### Which of the crystals of four elements has the wanted Young's modulus

Using PET-OMat-S in UPET, we calculate the Young's modulus of 9 crystals of four elements one at a time until one reaches 59.53 GPa, within 6.00 GPa.

From earlier calculations, the mean nearest-neighbour distance of each candidate is already known, and the values are listed below.

```
candidate           mean nearest-neighbour distance (Å)
Al3Ga2As2P3 (R3m)                                  2.41
Fe2CoNi3Pd2 (Pmm2)                                 2.53
Al3Ga3BiAs5 (P3m1)                                 2.51
Ca2TaVO6 (P4/mmm)                                  2.14
Al2AgSn2Sb (P-6m2)                                 2.92
HfTiTa2O8 (Cmm2)                                   2.02
Hf4Ti3IrSi8 (Pm)                                   2.53
CdSnSeS (R-3m)                                     2.86
VPd3Pt2Si3 (Pm)                                    2.46
```

Among crystals of four elements, a larger mean nearest-neighbour distance has mostly gone together with a lower Young's modulus in earlier results. This trend, which we apply only within crystals of four elements, guides our choice. The first candidate is Hf4Ti3IrSi8, whose Young's modulus comes out at 194.19 GPa. That is too high, so the next candidate should have a larger mean nearest-neighbour distance: Al2AgSn2Sb, with 2.92 Å, which gives 19.39 GPa. Drawing a straight line through the last two results, we expect the target near a mean nearest-neighbour distance of 2.83 Å. The closest remaining candidate is CdSnSeS (2.86 Å), which yields 61.01 GPa. The search is thus finished after three runs, since this crystal is the one we set out to find.